## Screening crystals of space group Amm2 for a target shear modulus

The question is which of 15 crystals of space group Amm2 has a shear modulus of 203.5 GPa, within 6.0 GPa. The shear modulus is calculated with PET-OMAD-S in UPET 0.3.1, one candidate at a time.

The volume per atom of every candidate is available from previous calculations, listed below.

```
candidate    volume per atom (Å³)
Ba2ZrTiO6                  13.838
LuMgAgB6                   10.092
Ca2GaSb                    26.942
TaW3N4                     10.248
Ta2Nb3C5                   11.322
Zr2HfTiSi8                 15.627
TaNbVN3                     9.950
Ti3WSi8                    13.838
Ti2VPd3Ge3                 14.945
Ca2AgGe                    24.855
YSc2In2N5                  12.422
Sc6AlGa3N10                10.469
W2Si3Ge                    13.760
GaIn3Sb3As                 31.540
ZrTi2VN2                   12.467
```

Earlier results for crystals of space group Amm2 show that those with a larger volume per atom mostly have a lower shear modulus. That is a useful guide when choosing the next candidate.

1. I started with Ti2VPd3Ge3, which gives 63.0 GPa.
2. That is too low, so the next candidate should have a smaller volume per atom: TaNbVN3, with 9.950 Å³. It gives 205.1 GPa.

So this crystal is the one, found after two runs.